The task is to find, among 13 crystals of space group P-6m2, one with a density of states near the Fermi level of 0.120 states/eV per atom, give or take 0.020 states/eV per atom. Candidates are calculated one by one with r2SCAN in VASP 6.6.1. Before any of these values were calculated, the structures were relaxed using rev-vdW-DF2. For every candidate, the mean atomic mass is known in advance:

```
candidate  mean atomic mass (u)
NbWS4                        67
TiReS4                       60
CrSbI                       100
ScBN2                        21
MoSnSe4                      88
NbSbI                       114
VReTe2Se2                   108
TaReTe4                     146
NbWP2Cl2                     68
MoSbI                       115
PtMoS4                       70
ScB3N4                       17
WSbI                        144
```

Earlier results for crystals of space group P-6m2 show that those with a higher mean atomic mass mostly have a higher density of states near the Fermi level as well, which helps to guide the choice.

The first candidate is NbSbI, with a density of states near the Fermi level of 0.605 states/eV per atom.

The last result is too high. Going to a lower mean atomic mass means ScBN2, with 21 u, and its result is 0.365 states/eV per atom.

To bring the value down, the next choice has a lower mean atomic mass: ScB3N4, at 17 u, giving 0.132 states/eV per atom.

With that result, the search has found its crystal, after three runs.